Finding the biaxial strain in its plane that gives Zr2Se3S3 (single layer) a wanted band gap

We look for the biaxial strain in its plane that brings the band gap of Zr2Se3S3 (single layer) to 0.273 eV, allowing a deviation of 0.030 eV. The runs are LDA calculations carried out in GPAW. Calculations are available only at -2, 0, +1 and +2 %, so the answer has to be chosen from among these settings.

We begin at −2 % and obtain 0.000 eV. We started at one end of the available settings, and the value there is too low. Only the settings on the opposite side can help, so the next run uses +1 % and yields 0.439 eV. Taking the last two runs as points on a straight line puts the target at roughly −0.1 %. Running at 0 %, as near to that as the settings allow, gives 0.263 eV. With 0.263 eV at 0 %, the target of 0.273 eV is met, and the search ends after three runs.